Among 9 crystals of space group C2/m, a crystal with an effective electron mass of 0.236 mₑ ± 0.020 mₑ is sought. Candidates are calculated one after another using GPAW at the LDA level. The crystal structures used here had previously been relaxed with PBE+D3(BJ).

The table below lists the minimum direct gap of the candidates, as determined in earlier calculations.

| candidate | minimum direct gap (eV) |
|---|---|
| As2Se3 | 0.6 |
| InAuBr4 | 0.4 |
| Ga3SeS2 | 1.0 |
| PtSnS4 | 1.1 |
| Mg2ZnCl6 | 4.5 |
| ZnCd2Cl6 | 3.5 |
| MgCdH4O4 | 2.7 |
| In2SeS | 0.7 |
| AgPH2O2 | 2.5 |

For crystals of space group C2/m, earlier results indicate that the effective electron mass is mostly larger where the minimum direct gap is larger. The candidates are chosen on this basis.

Mg2ZnCl6 was calculated first and yielded 1.076 mₑ.

Since the value was above the target, As2Se3 was tried next, with a smaller minimum direct gap of 0.6 eV. The result was 0.204 mₑ.

A straight line through the last two results put the target at a minimum direct gap of about 0.7 eV. Of the remaining candidates, In2SeS came nearest (0.7 eV) and gave 0.238 mₑ.

With this result inside the tolerance, the search among the crystals was concluded after three runs.